# Finding the share of In replaced by Sc that gives InAlN2 (P3m1) the wanted band gap

At which share of In replaced by Sc does the band gap of InAlN2 (P3m1) reach 0.87 eV, within 0.10 eV? We answer this with PBE calculations in the unnamed plane-wave code. Only 0, 33.3, 66.7 and 100 % are available as settings for the runs.

The first run, at 100 %, gives 2.91 eV. Our first run sits at an extreme setting, and its value comes out too high. Only settings on one side remain, so we try 33.3 % next, which gives 0.81 eV. This meets the target of 0.87 eV within the tolerance, which ends the search after two runs. Exactly 0.87 eV would come at about 35.2 %, by interpolation between the runs.